## Searching among crystals of space group R-3 for a given formation energy

The task is to find which of 12 crystals of space group R-3 has a formation energy of −2.09 eV/atom, within 0.10 eV/atom. The formation energy is calculated for one candidate at a time, with PBEsol in the unnamed plane-wave code. The following table gives the mean nearest-neighbour distance of every candidate, as found in earlier calculations.

| candidate | mean nearest-neighbour distance (Å) |
|---|---|
| YCu3Se3 | 2.46 |
| RbAsF6 | 1.91 |
| TiNiO3 | 1.90 |
| GaInS3 | 2.44 |
| V6Mo | 2.53 |
| Y3Ag4 | 2.90 |
| Ni3PtAs8 | 2.38 |
| La2HfPbO6 | 2.18 |
| MgMnC2O6 | 1.46 |
| AlGaSe3 | 2.51 |
| MgSnO3 | 2.04 |
| CaLa2SiO6 | 1.97 |

To decide which candidate to try, we rely on earlier results for crystals of space group R-3, in which those with a larger mean nearest-neighbour distance mostly also have a higher formation energy.

The search starts with V6Mo, for which the result is −0.04 eV/atom. Since the result is above the target, we turn to a crystal with a smaller mean nearest-neighbour distance, namely TiNiO3 (1.90 Å). It gives −2.13 eV/atom. This crystal satisfies the target of −2.09 eV/atom, which ends the search.